# Screening crystals that contain zirconium for a wanted longitudinal speed of sound

Among 13 crystals that contain zirconium, we search for one with a longitudinal speed of sound of 7.4 km/s within 0.1 km/s, calculating each candidate separately with PET-OMat-S in UPET 0.3.1. The mean atomic mass is already known for each candidate and is listed in the table below.

```
candidate    structure  mean atomic mass (u)
Sc2ZrNbAg4        Pmm2                  88.2
ZrHfCo4Si4        C2/m                  61.8
ZrTiSiGe          Pmmm                  60.0
Zr3Co3SiGe2        P-6                  69.3
ZrHfSn           P-62m                 129.5
Zr2Ru3MoSi3       Amm2                  74.0
ZrTaN2           P-3m1                  75.0
ZrTiNb2Si8        C222                  45.8
ZrTiCu          P4/nmm                  67.5
ZrTi3Nb2N6        P3m1                  42.1
ZrCoSi2         P4/mmm                  51.6
Mg2ZrSnS6           R3                  45.1
ZrNbN2           P-3m1                  53.0
```

Earlier results for crystals that contain zirconium show that those with a higher mean atomic mass mostly have a lower longitudinal speed of sound. This was used to guide the choice of the next candidate.

The first candidate is ZrTaN2, and its longitudinal speed of sound comes out as 6.4 km/s.

Too low, so a crystal with a lower mean atomic mass is tried: ZrTiSiGe, at 60.0 u, which gives 5.1 km/s.

ZrTiSiGe moves the result away from the target instead of closer, so other factors besides the mean atomic mass matter. The search goes on. Since the value is too low, the next candidate is ZrTi3Nb2N6, with a lower mean atomic mass of 42.1 u. Its result is 8.1 km/s.

The last two results give a linear estimate of about 46.3 u for the mean atomic mass. Among the candidates left, ZrTiNb2Si8 is closest with 45.8 u, and its result is 7.8 km/s.

Too high, so a crystal with a higher mean atomic mass is tried: ZrNbN2, at 53.0 u, which gives 7.5 km/s.

The search stopped here, since this crystal gives the required value within the tolerance.